### Searching films with (0001) faces for a given ionisation energy

Which of 13 films with (0001) faces has an ionisation energy of 4.707 eV, within 0.200 eV? The ionisation energy is calculated for one candidate at a time with PBE in Quantum ESPRESSO.

The table below lists the band gap of each candidate, as known from earlier calculations.

```
candidate         crystal structure                     film  band gap (eV)
CaMgSn2O6(0001)                   –  10 Å, Ca at the surface          2.566
Na3Sb(0001)                P6_3/mmc                   14.3 Å          0.510
Si15Sb2N18(0001)                  –   7 Å, Sb at the surface          1.491
La2O3(0001)                   P-3m1                   18.5 Å          3.993
Ge15As2N18(0001)                  –   8 Å, As at the surface          0.927
MgSnO3(0001)                    R-3                   14.3 Å          2.784
Y2O3(0001)                     R-3c                    7.6 Å          2.579
Ge(0001)                   P6_3/mmc          6.7 Å, H-capped          0.595
Ge5S4O6(0001)                     –   10 Å, S at the surface          1.135
LuF3(0001)                    P-3c1                   10.3 Å          6.793
GeO2(0001)                        –   10 Å, O at the surface          3.273
SiO2(0001)                   P3_221                    5.5 Å          3.423
La2Br3Cl3(0001)                   –   9 Å, Br at the surface          3.251
```

In earlier results for films with (0001) faces, the band gap and the ionisation energy mostly rise together, so a larger band gap points to a higher ionisation energy. This rule informs the choice. For LuF3(0001), the first candidate, the calculation yields 8.850 eV. Too high a result points to a crystal with a smaller band gap. The choice is MgSnO3(0001), with 2.784 eV. It yields 6.101 eV. Through the two latest results we draw a straight line, which meets the target near a band gap of 0.751 eV. We take Ge(0001), with 0.595 eV, and obtain 4.639 eV. This value is close enough to the target of 4.707 eV. The search among the crystals ends here.